We screen 13 crystals that contain gallium for a density of 5.35 g/cm³, allowing 0.08 g/cm³, with sequential MACE-MPA-0 calculations in MACE 0.3.16. We list the known mean atomic mass of the candidates below.

```
candidate           mean atomic mass (u)
GaTlSe2 (I4/mcm)                  108.01
Ga3InSbAs2P (Pmm2)                 78.32
AlGa4Sb5 (I-4)                     91.47
GaIn5As5P (Cm)                     87.45
AlGa3P4 (P3m1)                     45.01
Ga4TeSeS2 (Ama2)                   68.70
GaIn2P3 (C222_1)                   65.38
Ga2In2Sb3N (R3m)                   93.55
GaIn5Sb3As3 (Cm)                  102.82
GaAuGeTe2Se2 (C2)                 107.50
Sc2GaIn2N5 (Cm)                    45.93
Ga7BAs8 (Pm)                       68.64
Ga3InSb3As (Amm2)                  95.52
```

In earlier results for crystals that contain gallium, crystals with a higher mean atomic mass mostly show a higher density. The search relies on this trend.

The first candidate is Ga4TeSeS2, whose density comes out at 4.64 g/cm³. Since the result is too low, the next candidate has a higher mean atomic mass. GaIn5As5P (87.45 u) gives 5.15 g/cm³. From a straight line through the two most recent results, the target corresponds to a mean atomic mass of about 94.80 u. The closest remaining crystal is Ga3InSb3As (95.52 u), with a result of 5.28 g/cm³. The crystal thus meets the target of 5.35 g/cm³, and no further candidate is needed.